The goal is a density of 5.77 g/cm³ for MgSn5O6 (P4mm), within 0.01 g/cm³. The setting varied is the biaxial strain in the (001) plane. Calculations use PBE+D3(BJ) in VASP 6.6.1. Runs are possible only at the following settings: -1.2, 0, +1.2 and +2.4 %.

Run one uses 0 %. It yields 5.70 g/cm³. The current value is too low. It is known that stretching a crystal usually lowers its density. The search therefore moves to -1.2 %, which gives 5.77 g/cm³. This meets the tolerance. The workflow ends the search.